We ask which of 16 crystals of space group Cmmm has a formation energy of -1.42 eV/atom, within 0.10 eV/atom. The formation energy is calculated with PBEsol in VASP, one candidate at a time. Earlier calculations provide the mean nearest-neighbour distance for all of the candidates, summarised in the table that follows.

| candidate | mean nearest-neighbour distance (Å) |
|---|---|
| TiSiO4 | 1.83 |
| HfNbAl6 | 2.73 |
| SrCd2O3 | 2.24 |
| Pd2Ir | 2.68 |
| ZrHfS4 | 2.50 |
| Mg5HgO6 | 2.11 |
| BaSrPd4As4 | 2.70 |
| FeNiBi2 | 2.70 |
| MnMoO4 | 1.91 |
| Sr2OF2 | 2.45 |
| FePt3 | 2.72 |
| Nb2V2CN3 | 2.10 |
| Mn2Co3Pt | 2.43 |
| Al4Sb3P | 2.80 |
| GaCuO2 | 1.91 |
| LaZn2Ni | 2.61 |

Among crystals of space group Cmmm, a larger mean nearest-neighbour distance has mostly gone together with a higher formation energy in earlier results, and the search makes use of this.

We begin with BaSrPd4As4, for which the calculation gives -0.79 eV/atom. As the value is too high, the next candidate should have a smaller mean nearest-neighbour distance. For ZrHfS4, with 2.50 Å, the calculation gives -1.48 eV/atom. Since this result falls within the tolerance, this is the crystal that was sought, found after two runs.